In this exercise we search among 10 tantalum vacancies for one whose defect formation energy is 1.7 eV within 0.1 eV. Each candidate is calculated in turn with r2SCAN+D3(BJ) in the unnamed plane-wave code. For each candidate, the maximum shift of a host atom has been calculated before, and we gather these values in the table below.

| candidate | crystal structure | defect | max. shift of a host atom (Å) |
|---|---|---|---|
| Ta2PdSe3S3 | Cm | Ta vacancy (next to 3 S and 4 Se), cell of 26 atoms | 0.7 |
| TaMoSeS3 | P3m1 | Ta vacancy, cell of 23 atoms | 0.5 |
| Zr2TaGe2 | P4/mbm | Ta vacancy, cell of 39 atoms | 0.1 |
| TiTaAl2 | P4/mmm | Ta vacancy, cell of 31 atoms | 0.0 |
| TaSn2Se4S2 | P3m1 | Ta vacancy, cell of 35 atoms | 0.1 |
| Ta2CN | P3m1 | Ta vacancy (next to 3 C and 1 N), cell of 35 atoms | 0.6 |
| TaSe2 | P6_3/mmc | Ta vacancy, cell of 23 atoms | 0.1 |
| ZrTa5C6 | P-3m1 | Ta vacancy (site 1 of 3), cell of 47 atoms | 0.1 |
| Ta2WMoS8 | Cm | Ta vacancy (site 1 of 2), cell of 23 atoms | 0.7 |
| TaBiS4 | Cm | Ta vacancy, cell of 35 atoms | 1.2 |

Earlier results give a useful hint here. For tantalum vacancies, a larger maximum shift of a host atom mostly goes together with a higher defect formation energy, so we can use the maximum shift of a host atom of each candidate to guide the choice.

1. For the Ta vacancy in Ta2PdSe3S3, our first candidate, the result is 6.3 eV.
2. This is too high, so we turn to a crystal with a smaller maximum shift of a host atom: the Ta vacancy in Zr2TaGe2, whose maximum shift of a host atom is 0.1 Å. It gives 2.6 eV.
3. If the last two results are joined by a straight line, the target falls at a maximum shift of a host atom of about 0.0 Å. The remaining candidate closest to this is the Ta vacancy in TiTaAl2, with 0.0 Å, and we find 1.7 eV.

With this result the search ends, since the crystal matches the target of 1.7 eV.